Selection among crystals of space group P3m1 by transverse speed of sound

Calculations with PET-MAD-S 1.6 in UPET, performed for one candidate at a time, were used to find which of 13 crystals of space group P3m1 has a transverse speed of sound of 2.37 km/s, within 0.08 km/s.

Below, the candidates are listed together with their mean nearest-neighbour distance, taken from earlier calculations.

```
candidate,mean nearest-neighbour distance (Å)
GaInB2Sb2P2,2.1712
CsTiTlF6,2.1371
Ru2Mo2P3C,2.3317
Ga8Sb3As2P3,2.4510
AlGa5As2N4,2.0157
In6PN5,2.1882
Mg2HgTe2S,2.6732
Mg3Cd3Te5Se,2.7598
Mg6TeSe3S2,2.5330
GeSn2Te2Se,2.9118
AlGaSbP,2.4543
NaAgBr2,2.9223
Ga2CS,2.0658
```

For crystals of space group P3m1, earlier results indicate that the transverse speed of sound is mostly lower where the mean nearest-neighbour distance is larger. This served as a guide in the search. Starting with Ga8Sb3As2P3, we obtain a transverse speed of sound of 2.75 km/s. With the value above the target, we turned to Mg2HgTe2S, whose mean nearest-neighbour distance is larger at 2.6732 Å, giving 1.76 km/s. Assuming a linear relation between the last two points, the target corresponds to a mean nearest-neighbour distance of roughly 2.5363 Å. Among the candidates left, Mg6TeSe3S2 is closest at 2.5330 Å, and it yields 2.40 km/s. This crystal is therefore the one sought, and the search ended after three runs.